**The mean nearest-neighbour distance of BaCuTe2 (P4/nmm) as a function of share of Ba replaced by Pb**

At which share of Ba replaced by Pb does the mean nearest-neighbour distance of BaCuTe2 (P4/nmm) reach 2.754 Å, within 0.005 Å? Calculations with r2SCAN in the unnamed code are used to answer this. Calculations are available at 0, 25, 50, 75 and 100 % and at no other settings.

Starting at 50 % gives a value of 2.776 Å. With only one value, and that one above the target, the direction of the next step is not yet known. A run at 0 % is therefore added, giving 2.838 Å. According to a straight line through the two most recent results, the target lies at about 68 %. Since the nearest setting available is 75 %, the next run is made there and gives 2.755 Å. This lies within the tolerance of the target, and the search ends after three runs.